Finding a crystal with a given change in volume per atom among chlorine-doped crystals

Using PBEsol in the unnamed plane-wave code, we look through 11 chlorine-doped crystals one by one for a change in volume per atom of 3.606 %, within 0.200 %.

Earlier calculations provide the distance to the site's neighbours for every candidate, shown here.

| candidate | crystal structure | defect | mean distance to neighbours (Å) |
|---|---|---|---|
| MgZn4CdO6 | Cm | Cl-doped, cell of 24 atoms | 2.421 |
| MnSe | Immm | Cl-doped, +2% biaxial strain in the (11-20) plane, cell of 36 atoms | 2.826 |
| ZnAg2GeSe4 | I-4 | Cl-doped, cell of 32 atoms | 2.659 |
| CdCuAgSiS4 | I-4 | Cl-doped, cell of 32 atoms | 2.835 |
| BeCd5Se3S3 | P3m1 | Cl-doped, cell of 48 atoms | 2.723 |
| Cu2SiS3 | Cmc2_1 | Cl-doped, cell of 36 atoms | 2.510 |
| Hg4TeS3 | P-43m | Cl-doped, cell of 32 atoms | 2.837 |
| ZnSe2O5 | Pbcn | Cl-doped, cell of 32 atoms | 2.535 |
| BaSrTi2O6 | R3m | Cl-doped, cell of 30 atoms | 2.442 |
| ZnTe | wurtzite | Cl-doped, cell of 36 atoms | 2.621 |
| TiTa3C4 | Pm-3m | Cl-doped, cell of 32 atoms | 2.459 |

The choice is guided by earlier results for chlorine-doped crystals, in which candidates with a larger distance to the site's neighbours mostly have a smaller change in volume per atom.

1. We start with Cl-doped Cu2SiS3, which gives 1.405 %.
2. Too low, then, so we look for a smaller distance to the site's neighbours and pick Cl-doped MgZn4CdO6 (2.421 Å). The result is 5.664 %.
3. The linear estimate from the last two results is a distance to the site's neighbours of about 2.464 Å. The closest remaining candidate is Cl-doped TiTa3C4, at 2.459 Å, which gives 3.515 %.

This crystal is the one sought, which ends the search after three runs.